**The volume per atom of Ba2FeHgS4 (P4/mmm) as a function of biaxial strain in the (110) plane: locating a target value**

Using PBEsol in the unnamed code, we search for the biaxial strain in the (110) plane at which the volume per atom of Ba2FeHgS4 (P4/mmm) equals 27.09 Å³, give or take 0.04 Å³. Calculations are available only at -1, -0.5, 0, +0.5 and +1 %, so the answer has to be one of these settings.

A first calculation at 0 % yields 27.29 Å³. With the value too high, the relevant fact is that stretching a crystal usually gives it more volume. Accordingly the next run uses -1 %, giving 26.88 Å³.

A linear estimate based on the last two results gives about -0.49 %. The closest setting available is -0.5 %, and there the result is 27.08 Å³. This lies within the tolerance, so 27.09 Å³ counts as reached after three runs in total.

The runs described above are listed below in the order in which they were carried out.

| strain (%) | volume per atom (Å³) |
|---|---|
| 0 | 27.29 |
| -1 | 26.88 |
| -0.5 | 27.08 |